# Finding the right pressure for a chosen mean nearest-neighbour distance in Ba2TiTaO6 (Fm-3m)

We want the pressure at which Ba2TiTaO6 (Fm-3m) has a mean nearest-neighbour distance of 2.1717 Å, to within 0.0009 Å, and we find it with PBEsol calculations in SIESTA. Only 0, 1.5, 3 and 4.5 GPa are available as settings for the runs.

To begin with, a run at 0 GPa gives 2.1829 Å. Physics gives a clear hint here, since pressure usually brings the atoms closer together. As the value so far is too high, the next step is 3 GPa, which yields 2.1716 Å. That is within the tolerance, so the search ends here after two runs.